**Finding the biaxial strain in the (0001) plane that gives Al3InO6 (R32) the wanted volume per atom**

This section asks which biaxial strain in the (0001) plane gives Al3InO6 (R32) a volume per atom of 9.37 Å³, within 0.03 Å³. Each run is a PBEsol calculation in Quantum ESPRESSO. The choice is restricted to the settings -2, -1, 0, +1 and +2 %, since runs are possible at these values only.

A first calculation at 0 % yields 9.51 Å³. So far the value is too high. Since stretching a crystal usually gives it more volume, the next run moves to the side that this points to, with -1 %, and gives 9.38 Å³. That is within the tolerance, so the search stops here.